The target is a lattice parameter a of 3.9810 Å for NbAl (Cmmm), with a tolerance of 0.0009 Å. The setting varied is the share of Al replaced by Zn. Each run uses PBEsol in VASP 6.6.1. Calculations are available only at 0, 5.56, 8.33 and 16.67 %.

Run 1 is at 5.56 % and gives 3.9958 Å.

This value is too high. One run does not show which way to go. A second run is therefore made at 8.33 %. It gives 3.9917 Å.

By a straight line through the last two results, the target lies at about 15.6 %. Of the available settings, 16.67 % is nearest. It yields 3.9812 Å.

The result matches the target of 3.9810 Å within the tolerance. No further run is needed.